A lattice parameter a of 4.2072 Å, within 0.0100 Å, was sought for Sn4TeSeS2 (Pm) by varying the pressure. All runs were performed with LDA in VASP. Runs are restricted to the settings 0, 1.5, 3 and 6 GPa.

Initially, a value of 4.4571 Å was obtained at 0 GPa.

The result up to this point was too high. This, together with the fact that pressure usually shortens the lattice parameters, led to 3 GPa being calculated next, and 4.3063 Å was obtained.

A linear estimate from the last two runs places the target near 5.0 GPa. The run was made at 6 GPa, the closest setting available, and gave 4.2047 Å.

The value agrees with the target of 4.2072 Å within the tolerance, and the search was therefore stopped after three runs.